**Searching crystals of three elements for a target maximum zone-centre phonon frequency without LO shift**

We search 11 crystals of three elements for a maximum zone-centre phonon frequency without LO shift of 137.95 cm⁻¹, within 10.00 cm⁻¹, calculating one candidate at a time with PW91 in VASP 6.6.1.

Known from earlier work, the mean nearest-neighbour distance of each candidate is shown below.

\begin{tabular}{lr}
\hline
candidate & mean nearest-neighbour distance (Å) \\
\hline
ZrPtGe (half-Heusler) & 2.69 \\
Si2GeSn (P3m1) & 2.49 \\
SnPb2Se3 (P-3m1) & 3.07 \\
Pb3TeSe2 (P-3m1) & 3.14 \\
ZrSiS (P4/nmm) & 2.62 \\
ZrW3N4 (Pm-3m) & 2.21 \\
Na3AuO (Pm-3m) & 2.50 \\
Si6SnPb (R3m) & 2.47 \\
KCuO (half-Heusler) & 2.54 \\
SnSiO4 (Cmmm) & 1.85 \\
TiNiGe (half-Heusler) & 2.46 \\
\hline
\end{tabular}

Among crystals of three elements, a larger mean nearest-neighbour distance has mostly gone with a lower maximum zone-centre phonon frequency without LO shift in earlier results, and the search uses this.

We begin with Na3AuO. Its maximum zone-centre phonon frequency without LO shift comes out as 346.55 cm⁻¹. This is too high, so a crystal with a larger mean nearest-neighbour distance is next: SnPb2Se3, with 3.07 Å. It gives 149.46 cm⁻¹. A straight line through the last two results puts the target at a mean nearest-neighbour distance of about 3.10 Å. Of the remaining candidates, Pb3TeSe2 comes nearest, with 3.14 Å, and it gives 138.31 cm⁻¹. This result lies within the tolerance, which identifies the crystal being searched for.